# Using biaxial strain in the (001) plane to adjust the mean nearest-neighbour distance of HfO2 (P4_2/nmc)

Our task is to find the biaxial strain in the (001) plane that brings the mean nearest-neighbour distance of HfO2 (P4_2/nmc) to 2.0474 Å, within 0.0007 Å. Each trial is a calculation with PBEsol, run in VASP 6.6.1. Only a fixed set of settings can be run: -1.5, -1, -0.5 and 0 %.

At 0 %, the starting point, the value comes out as 2.0573 Å.

Here the result is too high. Since stretching a crystal usually moves its atoms apart, we can tell where to look rather than guess. The next run uses −1 %, and it yields 2.0475 Å. The result lies within the tolerance, so no further runs are needed.